We want to find the strain along [11-20] under uniaxial stress that brings the density of TiS (NiAs type) to 4.49 g/cm³, within 0.01 g/cm³. The density is calculated with SevenNet-0, using SevenNet 0.13.0. Only the settings -1.5, 0, +1.5 and +3 % can be used for the calculations.

We start at 0 %, which gives 4.45 g/cm³. The value so far is too low. Since stretching a crystal usually lowers its density, the next run moves to −1.5 %, which gives 4.49 g/cm³. This is within the tolerance, so the search ends here after two runs.